A crystal among films that contain oxygen with the target ionisation energy

Here is how I searched 11 films that contain oxygen for an ionisation energy of 2.51 eV, to within 0.10 eV. Each candidate was calculated separately with PBEsol in the unnamed plane-wave code.

The table below lists the band gap of each candidate, which I took from earlier calculations.

| candidate | crystal structure | film | band gap (eV) |
|---|---|---|---|
| Gd2O3(11-20) | – | 7 Å, Gd at the surface | 2.326 |
| ZrO2(101) | P4_2/nmc | 8.8 Å | 3.646 |
| Bi2SO2(100) | Pnnm | 5.7 Å | 1.123 |
| Li2O(010) | Pnma | 4.6 Å | 2.485 |
| Li2ScInO4(100) | I-4m2 | 4.2 Å | 2.482 |
| MgZnO2(010) | Pmc2_1 | 22.4 Å | 1.613 |
| SrZnO2(010) | Pnma | 8.3 Å | 1.584 |
| Cs2CuAuO2(010) | C2/m | 8.7 Å | 0.854 |
| Ag2O(111) | Pn-3m | 8.2 Å | 0.567 |
| SrHfO3(001) | Pnma | 8.6 Å | 3.610 |
| RbBrO3(11-20) | R3m | 6.1 Å | 4.424 |

For films that contain oxygen, previous results suggest that a larger band gap tends to mean a higher ionisation energy, and I picked candidates accordingly. For SrHfO3(001), my first calculation, I got 5.83 eV. Too high. Next I took Cs2CuAuO2(010), whose band gap is smaller (0.854 eV), and got 2.54 eV. That makes this the crystal I was after, matching 2.51 eV closely enough.